### Chlorine-doped crystals: selection by change in volume per atom

The 8 chlorine-doped crystals considered here are calculated one at a time with r2SCAN+D3(BJ)-ATM in the unnamed code, until one gives a change in volume per atom of 1.312 % within 0.100 %. The following table gives, for each candidate, the distance to the site's neighbours as found in earlier calculations.

| candidate | crystal structure | defect | mean distance to neighbours (Å) |
|---|---|---|---|
| BiSbTe2Se | P-1 | Cl-doped, cell of 30 atoms | 2.96 |
| Mg2ZnCdO4 | P4/mmm | Cl-doped, cell of 32 atoms | 2.44 |
| BaRuO3 | P6_3/mmc | Cl-doped, cell of 30 atoms | 2.39 |
| ZnCdHgS3 | Cm | Cl-doped, cell of 36 atoms | 2.77 |
| Sb2TeSe2 | R3m | Cl-doped, cell of 35 atoms | 3.11 |
| PdS | P4_2/m | Cl-doped, cell of 32 atoms | 2.43 |
| Ga4SnSb2Te | I-42m | Cl-doped, cell of 32 atoms | 2.78 |
| GaAgSe2 | I-42d | Cl-doped, cell of 32 atoms | 2.68 |

Among chlorine-doped crystals, a larger distance to the site's neighbours has mostly gone with a smaller change in volume per atom in earlier results, and the choice is guided by this.

1. For Cl-doped BaRuO3, the first candidate, the change in volume per atom comes out at 3.336 %.
2. The value lies above the target, so Cl-doped GaAgSe2, whose distance to the site's neighbours of 2.68 Å is larger, is calculated next, giving 1.249 %.

With the target of 1.312 % met within the tolerance, the search ends here, after two runs, with this crystal.